Minimum direct gap of ZrSiC2 (R3m) as a function of biaxial strain in the (0001) plane

At what biaxial strain in the (0001) plane does ZrSiC2 (R3m) have a minimum direct gap of 2.551 eV, within 0.020 eV? Calculations with PBE0 in Quantum ESPRESSO answer this. Structural relaxation preceded these calculations and was done with PBE. Of all possible settings, only 0, +1.5, +3 and +4.5 % are covered by calculations.

The first run, at +4.5 %, gives 2.708 eV. Too high a value at the very first setting, which lies at one end of the range, leaves settings on one side only. Of these, +3 % is tried next and gives 2.612 eV. Drawing a straight line through the two latest results puts the target near +2.0 %. At +1.5 %, the nearest setting, the result is 2.516 eV. Settings +1.5 % and +3 % sit next to each other, and their results enclose 2.551 eV without either falling within the tolerance. Closest is +1.5 %, giving 2.516 eV. A linear estimate puts the target at about +2.0 %.